## Searching over the biaxial strain in the (0001) plane to reach a target minimum direct gap for ScGaN2 (R-3m)

Our goal was a minimum direct gap of 2.735 eV, within 0.010 eV, for ScGaN2 (R-3m). The question was which biaxial strain in the (0001) plane gave this, and we found out by calculation with RPBE in GPAW 26.7.0. Before these calculations, the crystal structures had been relaxed with PBE. We restricted ourselves to -1, -0.5, 0, +0.5 and +1 %, because no calculations could be carried out at any other setting.

The first run, at -1 %, gave 2.799 eV. We had started at one end of the range, and the result there was already too high. Because no setting lay further out on that side, the search could only continue in the other direction. The next run used 0 % and returned 2.674 eV. A straight line through the last two runs reached the target at about -0.49 %. The nearest setting available was -0.5 %, which gave 2.741 eV. The value lay within the tolerance, and the search was complete after three runs.